Target minimum optical phonon frequency among crystals of space group R3m that contain nitrogen

The search covers 11 crystals of space group R3m that contain nitrogen, with a target minimum optical phonon frequency of 85 cm⁻¹ and a tolerance of 8 cm⁻¹. The minimum optical phonon frequency of one candidate at a time is calculated with LDA in SIESTA 5.4.2. Values of bulk modulus for all candidates are available from previous calculations:

| candidate | bulk modulus (GPa) |
|---|---|
| InBPN | 139.4 |
| AlBAsN | 156.4 |
| Hf2BrN2Cl | 62.7 |
| InBSbN | 100.6 |
| Al2PN | 117.1 |
| ZnGeN2 | 171.8 |
| BN | 151.9 |
| ZnSiN2 | 199.8 |
| B2PN | 226.7 |
| Zr2BrN2Cl | 59.9 |
| ZrMoCN | 310.1 |

Among crystals of space group R3m that contain nitrogen, those with a higher bulk modulus have mostly had a higher minimum optical phonon frequency in earlier results, and the search uses this as a guide.

First, B2PN is calculated. Its minimum optical phonon frequency is 291 cm⁻¹. The value lies above the target, so InBPN, whose bulk modulus is lower at 139.4 GPa, is calculated next. It gives 143 cm⁻¹. The linear estimate from the last two results is a bulk modulus of about 105.2 GPa. InBSbN, with 100.6 GPa, is the nearest remaining candidate. Its result is 82 cm⁻¹. This matches the target within the tolerance, so this crystal is the one sought.